This entry tracks the search for the share of Si replaced by C that brings the heat capacity at 300 K of Si (diamond) to 7.62 J/(K·mol of atoms), within 0.60 J/(K·mol of atoms), using PBEsol calculations in Quantum ESPRESSO 7.5. Keep in mind that results exist only at 0, 62.5, 87.5 and 100 %.

The first run, at 100 %, gives 6.26 J/(K·mol of atoms).
At the end of the range, the first run gave a value that is too low. That leaves settings on one side only. Next is 87.5 %, which gives 9.26 J/(K·mol of atoms).
This search has no setting that works. The target of 7.62 J/(K·mol of atoms) sits between the results for 87.5 % and 100 %, which are next to each other among the available settings, and neither is close enough. Of the two, 100 % comes nearest with 6.26 J/(K·mol of atoms). A linear interpolation gives about 94 % for the target.